## FeCoNi2 (P4mm): solving for the share of Ni replaced by Pt at a wanted density

Target: density of FeCoNi2 (P4mm) equal to 13.043 g/cm³ within 0.300 g/cm³, varying share of Ni replaced by Pt. Method PBEsol, code VASP. The setting can only take the values 0, 25, 50, 75 and 100 %.

At 75 % the result is 14.447 g/cm³.

Above the target, and one run cannot tell which way to move. At 25 %: 11.072 g/cm³.

The last two runs, joined by a straight line, reach the target at roughly 54 %. At 50 %, the nearest possible setting, the result is 12.853 g/cm³.

That is within the tolerance of the target, so the search stops here after three runs.